Identifying one of the crystals that contain aluminium with a specified formation energy

The task is to find which of 14 crystals that contain aluminium has a formation energy of -0.4989 eV/atom, within 0.0600 eV/atom. The formation energy is calculated for one candidate at a time with PBEsol in GPAW. Earlier calculations provide the mean nearest-neighbour distance for every candidate, as given in the following table.

```
candidate	structure	mean nearest-neighbour distance (Å)
Zr3Al2W3C4	P3m1	2.279
Al3Ga3In2As8	C2	2.478
AlInCu2O4	P-3m1	1.902
Al2Si	P-3m1	2.724
Al2Ga2SbAs3	P3m1	2.488
AlNiCuMo	P4mm	2.513
CaAlBiO	P6_3mc	2.172
AlCuBrN	R3m	2.050
Al2O3	R3m	1.874
Al6FeMo	C2/m	2.646
Al11Cd	Amm2	2.819
Sc3AlInN5	Cm	2.157
Ti2AlCu	P4mm	2.646
SrAl2Ga2	C2/m	2.744
```

Earlier results for crystals that contain aluminium show that those with a larger mean nearest-neighbour distance mostly have a higher formation energy. This trend guides the choice of candidates here.

First, Al3Ga3In2As8 was calculated, giving -0.3110 eV/atom.

The value lies above the target. The next calculation was for Zr3Al2W3C4, which has a smaller mean nearest-neighbour distance (2.279 Å), and the result was -0.4844 eV/atom.

The result matches the target of -0.4989 eV/atom, so this is the crystal that was looked for. The search took two runs.